### Which of the crystals that contain platinum has the wanted density

Among 11 crystals that contain platinum, one with a density of 12.44 g/cm³, within 0.30 g/cm³, is wanted. Calculations with PET-MAD-S 1.6 in UPET treat one candidate at a time. The candidates and their known mean atomic masses appear in the table.

| candidate | mean atomic mass (u) |
|---|---|
| PtRu7 (Fmm2) | 112.82 |
| Zr3TiPt4Si4 (Pm) | 101.18 |
| Al7Pt3 (Im-3m) | 77.41 |
| PtSb2 (Pa-3) | 146.20 |
| Pt3IrSi4 (Pm) | 111.22 |
| PtRu (CsCl type) | 148.07 |
| AgPtW3Mo3 (Pmmm) | 142.79 |
| CuPtSn2 (P-3m1) | 124.01 |
| Ni3PtSi4 (Pmc2_1) | 60.44 |
| LiInPtSn (F-43m) | 108.89 |
| PdPtGe (Amm2) | 124.71 |

For crystals that contain platinum, previous results link the two properties. A higher mean atomic mass usually comes with a higher density. This guides the choice. A first calculation for PtRu7 gives a density of 13.66 g/cm³. Too high a result points to a crystal with a lower mean atomic mass. The choice is Zr3TiPt4Si4, with 101.18 u. It yields 10.50 g/cm³. Through the two latest results we draw a straight line, which meets the target near a mean atomic mass of 108.33 u. We take LiInPtSn, with 108.89 u, and obtain 10.04 g/cm³. With LiInPtSn, the search moves away from the target. The mean atomic mass clearly does not account for everything. We proceed nonetheless. Since the value is too low, the next candidate should have a higher mean atomic mass. For Pt3IrSi4 (111.22 u), the result is 12.42 g/cm³. This meets the target of 12.44 g/cm³ within the tolerance. The crystal sought has been found after four runs.